**Finding the strain along [110] under uniaxial stress at which SnO2 (rutile) reaches a target maximum zone-centre phonon frequency without LO shift**

This section seeks the strain along [110] under uniaxial stress that brings the maximum zone-centre phonon frequency without LO shift of SnO2 (rutile) to 802 cm⁻¹, within 1 cm⁻¹. The calculations are done with HISS in the unnamed plane-wave code. Only the settings -0.8, 0, +0.8 and +1.6 % were available for the runs.

The first run, at +0.8 %, gives 808 cm⁻¹. The value is too high. Which way to move is not yet known from one run, so -0.8 % is tried next and gives 823 cm⁻¹. Drawing a straight line through the last two results puts the target at about +1.44 %, so the next run is at +1.6 %, the nearest setting available. It gives 801 cm⁻¹. With this value inside the tolerance, the search is complete after three runs.